# Selection by maximum zone-centre phonon frequency without LO shift among crystals that contain lead

Calculations with PET-OMAD-S in UPET 0.3.1 are used to identify, among 10 crystals that contain lead, a crystal with a maximum zone-centre phonon frequency without LO shift of 285.4 cm⁻¹, within 9.0 cm⁻¹. Candidates are taken one at a time. Earlier calculations give the following values of mean nearest-neighbour distance for the candidates.

| candidate | mean nearest-neighbour distance (Å) |
|---|---|
| Ca3PbO (Pm-3m) | 2.597 |
| CdPb4Te5 (I4/m) | 3.090 |
| Zn2Pb2Te3S (Pm) | 2.638 |
| MgPb2S3 (P-3m1) | 2.786 |
| PdPtPbSb (P3m1) | 2.741 |
| Cd3Pb3B2C2 (P-6m2) | 2.383 |
| MgPbTeSe (P3m1) | 2.765 |
| PbClF (P4/nmm) | 2.704 |
| Mg2SnPbS4 (Cmmm) | 2.761 |
| Ge2SnPb2C (I-4m2) | 2.506 |

In selecting candidates, use was made of the observation that crystals that contain lead with a larger mean nearest-neighbour distance mostly have a lower maximum zone-centre phonon frequency without LO shift, according to earlier results.

1. The first candidate is Mg2SnPbS4, with a calculated maximum zone-centre phonon frequency without LO shift of 271.1 cm⁻¹.
2. The value falls short of the target. The next candidate therefore has a smaller mean nearest-neighbour distance: PdPtPbSb, at 2.741 Å, which gives 188.4 cm⁻¹.
3. The result for PdPtPbSb moved away from the target, contrary to the rule of thumb, so the mean nearest-neighbour distance does not alone determine the outcome. The search continues. To raise the result, a candidate with a smaller mean nearest-neighbour distance is selected: Ca3PbO (2.597 Å), giving 280.3 cm⁻¹.

As the result lies within the tolerance, the search ended with this crystal.